For AlInSbP (P3m1), the biaxial strain in the (10-10) plane is sought at which the density equals 4.57 g/cm³, with a tolerance of 0.01 g/cm³. The values are obtained from calculations with r2SCAN in the unnamed code. Calculations can be performed only at the following settings: -2.4, -1.6, -0.8 and 0 %.

The search begins at -2.4 %, where the result is 4.63 g/cm³. It is known that stretching a crystal usually lowers its density. As the value at this stage is too high, the search proceeds to -1.6 %, which gives 4.58 g/cm³. This value lies within the tolerance, and the search concludes.